Target: effective electron mass equal to 0.368 mₑ within 0.010 mₑ, among 11 crystals that contain zinc. Method revTPSS, code VASP, one candidate per run. Geometries come from an earlier relaxation with r2SCAN. For reference, here is the band gap of every candidate, taken from earlier calculations:

```json
[
  {"candidate": "Zn5Te4Se", "structure": "R3m", "band gap (eV)": 0.9},
  {"candidate": "ScZnInO4", "structure": "R3m", "band gap (eV)": 1.8},
  {"candidate": "Zn4SiGeSn2N8", "structure": "P1", "band gap (eV)": 1.2},
  {"candidate": "MgZnSiGeO6", "structure": "Cc", "band gap (eV)": 3.3},
  {"candidate": "Zn2AlGa3O8", "structure": "R-3m", "band gap (eV)": 2.9},
  {"candidate": "ZnIn4CdS8", "structure": "F-43m", "band gap (eV)": 1.4},
  {"candidate": "Zn2TeSe", "structure": "I-42d", "band gap (eV)": 1.4},
  {"candidate": "Sc3Zn2AlO8", "structure": "R-3m", "band gap (eV)": 3.3},
  {"candidate": "ZnCdSn4O10", "structure": "Amm2", "band gap (eV)": 0.8},
  {"candidate": "Mg2ZnCdO4", "structure": "R-3m", "band gap (eV)": 1.8},
  {"candidate": "Mg2Zn3O5", "structure": "Imm2", "band gap (eV)": 1.6}
]
```

Previous results for crystals that contain zinc say that a larger band gap mostly means a larger effective electron mass, at least within this group. The search relies on that. I started with Zn2AlGa3O8. Result: 0.253 mₑ. Below target, so the next candidate has a larger band gap: MgZnSiGeO6 at 3.3 eV. It gives 0.370 mₑ. That is close enough to 0.368 mₑ to be within the tolerance, so this crystal is the one sought.